**Matching a required minimum direct gap among crystals that contain fluorine**

Here the task is to find, among 10 crystals that contain fluorine, a crystal with a minimum direct gap of 7.555 eV, within 0.200 eV. The minimum direct gap is calculated in FLEUR with PBEsol, candidate by candidate. The geometries come from an earlier relaxation with LDA. The mean atomic mass of each candidate is already known and is listed below.

| candidate | structure | mean atomic mass (u) |
|---|---|---|
| Ba2GaInO4F2 | I4/mmm | 56.12 |
| Cs2YAgF6 | Fm-3m | 57.66 |
| Cs2RbYF6 | Fm-3m | 55.42 |
| BaCuSeF | P4/nmm | 74.71 |
| BaCuSF | P4/nmm | 62.98 |
| KF | rock salt | 29.05 |
| SnClF | P6_3/mmc | 57.72 |
| NaF | rock salt | 20.99 |
| KHF2 | I4/mcm | 19.53 |
| MgZnF4 | Cmmm | 27.61 |

The choice of candidates rests on earlier results for crystals that contain fluorine: in these, a higher mean atomic mass usually comes with a smaller minimum direct gap. The search starts with NaF, which gives 6.595 eV. Too low a result calls for a lower mean atomic mass. The choice falls on KHF2, whose mean atomic mass is 19.53 u, and it gives 7.564 eV. This crystal is therefore the one sought, and the search ends.